Which of 12 films that contain gallium has a surface energy of 0.29 J/m², within 0.05 J/m²? To find out, we calculate the surface energy of one candidate after another with PBEsol in VASP. The following table lists the mean nearest-neighbour distance of each candidate, taken from earlier calculations.

```
candidate           crystal structure   film  mean nearest-neighbour distance (Å)
AlGa2N3(100)                   Cmc2_1  9.5 Å                               1.8769
AlGaInBiSb4(100)                  I-4  6.4 Å                               2.7034
AlGa2P3(100)                       C2  5.8 Å                               2.3374
AlGa2As2N(100)                  I-4m2  5.6 Å                               2.1940
GaP(11-20)                   wurtzite  3.8 Å                               2.2808
GaIn4P5(100)                     Imm2  8.2 Å                               2.4515
Al2Ga4Sb3As3(010)                  Cm  6.3 Å                               2.5078
LiGaO2(001)                  P4_12_12  4.8 Å                               1.8227
Al2Ga2SbAs3(11-20)                R3m  6.1 Å                               2.4724
AlGaInSb3(100)                   Imm2  6.6 Å                               2.6963
Ga2InAs2P(11-20)                 P3m1  6.1 Å                               2.4257
NbGaO4(010)                      Cmmm  6.7 Å                               1.9244
```

For films that contain gallium, previous results indicate that the surface energy is mostly lower where the mean nearest-neighbour distance is larger. This trend is used to choose candidates. We start with AlGa2As2N(100), which gives 0.79 J/m². Since the value is too high, the next candidate is Al2Ga4Sb3As3(010), with a larger mean nearest-neighbour distance of 2.5078 Å. Its result is 0.65 J/m². To bring the value down, we go to a larger mean nearest-neighbour distance. The candidate AlGaInBiSb4(100), at 2.7034 Å, gives 0.29 J/m². This crystal therefore meets the requirement, which completes the search.